We searched 12 crystals of space group Cmcm for one with a minimum direct gap of 3.01 eV, within 0.09 eV. Each candidate was calculated in turn with rVV10 in the unnamed code.

For each candidate, the table gives the known mean atomic mass.

```
candidate,mean atomic mass (u)
Pb3TeO6,85
PbTe,167
MgS,28
LiC2N3,12
PbSe,143
SnS,75
Pb3SO6,75
Pb3SeO6,80
AgC2N3,29
PbS,120
AuC2N3,44
CuC2N3,22
```

For crystals of space group Cmcm, earlier results show that the minimum direct gap is mostly smaller where the mean atomic mass is higher. The search made use of this.

SnS was calculated first. It gives 0.69 eV.

To raise the result, we chose LiC2N3, whose mean atomic mass is lower (12 u). This gives 3.96 eV.

A linear estimate places the target near a mean atomic mass of 30 u. The closest remaining candidate is AgC2N3, with 29 u, which gives 2.97 eV.

The result lies within the tolerance. This crystal is the one sought for a target of 3.01 eV, found after three runs.